Finding the thickness of a film with (111) faces that gives Rb2PdCl6 (Fm-3m) its target electron affinity

We want the thickness of a film with (111) faces at which the electron affinity of Rb2PdCl6 (Fm-3m) comes to 5.296 eV, give or take 0.010 eV. Calculations with vdW-DF in SIESTA should tell us. The crystal structures had been relaxed beforehand with PBEsol. The choice is restricted to the settings we can actually run, which are 5.7, 11.4, 17.1 and 22.7 Å.

Starting point: 5.7 Å, which gives 5.071 eV. Too low at the very first setting, which was already at the edge of the range. So the search can only continue on one side, and 11.4 Å is the next stop. It returns 5.229 eV. The last step went the right way but not far enough, so we go further, to 22.7 Å. It gives 5.328 eV. Between 11.4 Å and 22.7 Å is where the target must be, so 17.1 Å is next. That run gives 5.294 eV. Close enough to the target of 5.296 eV, so we are done after four runs.